### Finding the right share of Se replaced by O for a chosen density in Zn4TeSe3 (P-43m)

The aim is to find the share of Se replaced by O that gives Zn4TeSe3 (P-43m) a density of 5.657 g/cm³, within 0.030 g/cm³. This is worked out with a series of calculations using PBE in GPAW 26.7.0. Runs are possible at 0, 33.3, 66.7 and 100 %, and at no other settings.

The search opens at 0 %, with a result of 5.207 g/cm³.

The opening run sat at one end of the range of settings, and its value was too low. With only one direction left to explore, we move to 66.7 %, which produces 5.651 g/cm³.

With this result inside the tolerance, the search is complete after two runs.